**Finding the strain along [11-20] under uniaxial stress that gives Ti2NbMoS8 (P-6m2) a set volume per atom**

For Ti2NbMoS8 (P-6m2), the strain along [11-20] under uniaxial stress that gives a volume per atom of 18.12 Å³, within 0.01 Å³, is sought with PBE+D3(BJ) calculations in VASP. The search is limited to runs at -1.6, -0.8, 0, +0.8 and +1.6 %.

A first calculation at 0 % yields 18.05 Å³.

Because stretching a crystal usually gives it more volume, a value that is too low points to +0.8 %. That setting gives 18.12 Å³.

This is within tolerance of the target, 18.12 Å³, and the search ends after two runs.